# Searching among crystals that contain tin for a crystal with a prescribed minimum direct gap

We search 11 crystals that contain tin for a crystal with a minimum direct gap of 0.42 eV, accepting deviations up to 0.10 eV. Each candidate is calculated separately with PBE in GPAW. The following table lists the formation energy of each candidate, as known from earlier calculations.

\begin{tabular}{lrr}
\hline
candidate & structure & formation energy (eV/atom) \\
\hline
Sr2HfSnO6 & Fm-3m & -2.7494 \\
SrSn2PbO6 & P4/mmm & -1.7499 \\
Ge6SnTe6Se & Cm & -0.1346 \\
SrSnO2 & R3m & -1.8664 \\
Ca2Sn & antifluorite & -0.6191 \\
SnPb2SeS2 & P3m1 & -0.5030 \\
Ti2SnPb3O9 & Pm & -1.9822 \\
Si2Ge3Sn & Imm2 & 0.0536 \\
Hf2NiPtSn2 & R3m & -0.7808 \\
BaSnF4 & P2\_1 & -3.0551 \\
Cs2SnI3Br3 & Fmm2 & -1.2143 \\
\hline
\end{tabular}

For crystals that contain tin, earlier results indicate that a higher formation energy mostly comes with a smaller minimum direct gap, so the next candidate is picked accordingly.

The calculation for SrSn2PbO6, the first candidate, yields 1.92 eV. The result is above the target, so we continue with Ca2Sn, a candidate with a higher formation energy (-0.6191 eV/atom), and obtain 0.74 eV. By a straight line through the last two results, the target lies near a formation energy of -0.3124 eV/atom. Ge6SnTe6Se comes closest among the rest (-0.1346 eV/atom) and gives 0.45 eV. The calculation for Ge6SnTe6Se gives 0.45 eV, which is within the tolerance, so the search is complete after three runs.